A search through crystals of space group P3m1 for a given volume per atom

One of 13 crystals of space group P3m1 is wanted with a volume per atom of 25.7 Å³, within 0.5 Å³. Candidates are calculated one at a time with LDA, using CP2K.

The following table gives the known mean atomic mass for every candidate.

```
candidate    mean atomic mass (u)
GaAlAs2                     61.64
GaIn2As3                    87.35
TiSi3O8                     21.68
Al4SbAs3                    56.81
MgZnHgS3                    64.41
Al3Ga3As2N4                 41.33
HgPbTeS                    141.86
AlIn3N4                     53.43
In5Ni2Ag2Bi                111.62
AlIn3PN3                    55.55
GaBAsN                      42.37
Ga3SbAs4                    78.83
Si3Ge                       39.22
```

Earlier results for crystals of space group P3m1 offer a useful guide: among them, a higher mean atomic mass mostly goes with a larger volume per atom. That pattern shapes the choice of which candidate to try. To start with, MgZnHgS3 is calculated and gives 21.9 Å³. Being too low, the result points towards a higher mean atomic mass, so GaIn2As3 is tried next. Its mean atomic mass is 87.35 u, and it yields 25.8 Å³. This is within the tolerance of the target value, so this crystal is the answer.